Searching crystals that contain tungsten for a given volume per atom

The search covers 13 crystals that contain tungsten. Target: a volume per atom of 13.379 Å³, within 0.100 Å³. Each candidate is calculated in turn, with PBEsol in GPAW. The mean atomic mass of all candidates is already at hand:

| candidate | structure | mean atomic mass (u) |
|---|---|---|
| NbAl6W | C2/m | 55 |
| MnFeW2Si4 | Pmm2 | 74 |
| NbWMo2Si2C2 | P3m1 | 69 |
| WAs2 | Cmc2_1 | 111 |
| WMoSi3Ge | P4mm | 73 |
| Mn3Zn4W | P4/mmm | 76 |
| Ta2NbWGe8 | Pmmm | 102 |
| TiTaW2Mo4 | R-3m | 123 |
| PtIr5W6 | Pmm2 | 188 |
| WMoSi4 | Cmme | 65 |
| WMoSi2Ge2 | Amm2 | 80 |
| FeW3 | Fm-3m | 152 |
| MnWB4 | P2_1/m | 47 |

The choice is guided by earlier results for crystals that contain tungsten. There, a higher mean atomic mass usually means a larger volume per atom.

The first candidate is WAs2. Its volume per atom comes out at 16.809 Å³. Too high. MnWB4, with a lower mean atomic mass of 47 u, comes next. It yields 8.399 Å³. Linear estimate for the mean atomic mass: about 85 u. Nearest remaining candidate: WMoSi2Ge2, at 80 u. Result: 14.120 Å³. By a linear estimate, the target lies near a mean atomic mass of 76 u. The next candidate is Mn3Zn4W (76 u), the closest left. It gives 13.296 Å³. This is the crystal sought. The search ends after four runs.